# A screen of films that contain oxygen by electron affinity

The question is which of 12 films that contain oxygen has an electron affinity of 2.87 eV, within 0.10 eV. The electron affinity is calculated with HSE06@PBE in GPAW 26.7.0, one candidate at a time. The crystal structures had been relaxed beforehand with PBE. For each candidate, the band gap is known from earlier calculations and appears in the following table.

| candidate | crystal structure | film | band gap (eV) |
|---|---|---|---|
| Li2O(110) | antifluorite | 14.7 Å | 4.864 |
| ZrO2(010) | – | 8 Å, Zr at the surface | 3.566 |
| Li2SO4(001) | P2_1/c | 8.0 Å | 7.410 |
| Mg3Zn2O5(010) | Immm | 8.6 Å | 4.030 |
| SrMoO4(001) | I4_1/a | 9.1 Å | 5.508 |
| LiInO2(001) | I4_1/amd | 9.5 Å | 2.423 |
| ZnO(11-20) | wurtzite | 6.6 Å | 3.077 |
| ZrSiO4(100) | I-4m2 | 3.8 Å | 5.503 |
| HfSnO4(100) | Cmmm | 10.3 Å | 2.659 |
| InHO2(100) | Pmn2_1 | 6.7 Å | 3.131 |
| CsNa2BO3(100) | Pmmn | 8.8 Å | 3.326 |
| Bi2SeO2(101) | I4/mmm | 7.5 Å | 2.494 |

Within films that contain oxygen, those with a larger band gap have mostly shown a smaller electron affinity in earlier results, and the selection follows this rule.

Calculation starts with HfSnO4(100), whose electron affinity comes out at 5.87 eV. Since the result exceeds the target, the next choice is SrMoO4(001), whose band gap of 5.508 eV is larger. It yields 2.90 eV. With this result the crystal sought is found, and no further candidates are examined.